**Finding the pressure that gives ZrRu (CsCl type) a chosen density**

At which pressure does the density of ZrRu (CsCl type) reach 9.23 g/cm³, to within 0.02 g/cm³? We answer this with PET-OMat-S calculations in UPET 0.3.1. We can run the calculations at 0, 2, 4 and 8 GPa, and at no other settings.

The search begins with a run at 0 GPa, which gives 9.13 g/cm³. The current result is too low. We know that pressure raises the density, so we move to 2 GPa, and the value there is 9.23 g/cm³. This result is close enough to 9.23 g/cm³, so we stop here.